## Determination of the biaxial strain in its plane at which AlPN2 (single layer) attains a target minimum direct gap

The aim was to find the biaxial strain in its plane for which the minimum direct gap of AlPN2 (single layer) equals 2.01 eV to within 0.02 eV. To this end, PBE+D4 calculations were run with VASP. No runs can be carried out except at -0.8, 0, +0.8 and +1.6 %.

The search was started at 0 %. The result was 2.30 eV.
The first value lies above the target. To establish which way to proceed, a second run was carried out at +0.8 %. The result was 2.16 eV.
The last two results, joined by a straight line, place the target at about +1.66 %. At +1.6 %, the nearest setting available, 2.02 eV was obtained.
The target of 2.01 eV is thus met within the tolerance, and the search is ended after three runs.